At what biaxial strain in the (11-20) plane does Fe3N (P6_322) attain a mean nearest-neighbour distance of 1.8609 Å, to within 0.0009 Å? Calculations with PBEsol in VASP 6.6.1 are used to answer this. Calculations are available only at the following settings: -2, -1, 0, +1 and +2 %.

The search begins at 0 %, where the result is 1.8772 Å. So far the value is too high. It is known that stretching a crystal usually moves its atoms apart. The search therefore moves to -2 %, and the result is 1.8606 Å. This is within the tolerance around the target, and no further runs are needed. The search required two runs in total. Interpolated between the runs, the setting that gives exactly 1.8609 Å lies near -1.96 %.